# Locating a target ionisation energy among films with (010) faces

The question here is which of 10 films with (010) faces has an ionisation energy of 7.430 eV, within 0.100 eV. The ionisation energy is calculated with HSE06@PBE in GPAW, one candidate at a time. The geometries used here come from an earlier relaxation with PBEsol. Earlier calculations give the band gap for every candidate, as listed in the following table.

```
candidate        crystal structure                     film  band gap (eV)
SnSiO4(010)                 P2_1/c                    4.6 Å          3.736
MgZn2Te2Se(010)               Imm2                    6.4 Å          2.247
Ge4Te2SeS(010)                  Cm                    4.0 Å          1.103
Al2GaIn2P5(010)                 Cm                    6.0 Å          1.255
Ga2SeS2(010)                    Cc                    9.8 Å          2.515
Ga5As3P2(010)                   Cm                    3.9 Å          2.321
Rb4PdPtC4(010)                C2/m                    8.0 Å          1.617
GeTe2O6(010)                P2_1/c                    6.9 Å          3.728
TaAlO4(010)                   C2/c                   15.0 Å          5.045
MgZnO2(010)                      –  11 Å, Mg at the surface          3.494
```

Earlier results help here. Among films with (010) faces, those whose band gap is larger mostly have an ionisation energy that is higher, and this guides the choice.

We begin with Ga5As3P2(010), which gives 5.737 eV. Being below the target, this points to a larger band gap, so we try MgZnO2(010) at 3.494 eV. It yields 6.683 eV. This is too low, so we turn to a crystal with a larger band gap: SnSiO4(010), with 3.736 eV. It gives 9.321 eV. A linear estimate from the last two results suggests a band gap near 3.563 eV. The closest remaining candidate is GeTe2O6(010), at 3.728 eV, which yields 7.409 eV. This is the crystal we wanted, and the search ended after four runs.